**Finding the biaxial strain in the (001) plane that gives TaNbAl2O8 (Cm) a chosen band gap**

Calculations with HSE06@PBE in GPAW 26.7.0 seek the biaxial strain in the (001) plane at which the band gap of TaNbAl2O8 (Cm) equals 5.002 eV, within 0.020 eV. The crystal structures had been relaxed with PBE before these calculations. The possible settings are -3, -2, -1 and 0 %. Values between them were not calculated.

A first calculation at −1 % yields 5.195 eV. This exceeds the target. A second run is needed to find the direction. At −3 %, the value is 5.434 eV. A straight line through the last two runs reaches the target at about +0.6 %. The nearest available setting is 0 %. It gives 5.012 eV. This is within the tolerance, and the search ended.